Crystals of space group I4/mmm screened by bulk modulus

This search looks among 11 crystals of space group I4/mmm for a bulk modulus of 168 GPa within 6 GPa. Candidates are taken one by one, and each is calculated with PBE in the unnamed plane-wave code.

Earlier calculations provide the mean nearest-neighbour distance of all candidates, listed here.

| candidate | mean nearest-neighbour distance (Å) |
|---|---|
| Pt5Rh3 | 2.77 |
| Cs4RbCa2As3 | 3.49 |
| LiAuO | 2.02 |
| Na4LiF5 | 2.21 |
| BaMnBiAs | 2.96 |
| Sc3BN4 | 1.89 |
| CoSi2 | 2.34 |
| K3Na2Br5 | 3.16 |
| Cs5Ca2As3 | 3.50 |
| Ba3Zr2O7 | 2.27 |
| Na4MgTe2Br2 | 2.87 |

The choice is guided by earlier results for crystals of space group I4/mmm, in which a larger mean nearest-neighbour distance mostly goes with a lower bulk modulus.

The first candidate is Na4MgTe2Br2, and its bulk modulus comes out as 23 GPa. This is too low, so we move to a crystal with a smaller mean nearest-neighbour distance: Sc3BN4, with 1.89 Å. It gives 170 GPa. The result is within the tolerance, so this is the crystal we were looking for.